To find where the band gap of Zr2BrN2Cl (Pmm2) equals 1.75 eV within 0.01 eV, we vary the biaxial strain in the (001) plane and calculate each setting with PBE+D3(BJ) in VASP 6.6.1. We compute this quantity only at -0.8, 0, +0.8 and +1.6 %.

We start at 0 % and obtain 1.83 eV.

This is too high, and a single run does not show which way to go, so we add a second run at +0.8 %, which gives 1.75 eV.

With this value inside the tolerance around the target of 1.75 eV, the search concludes.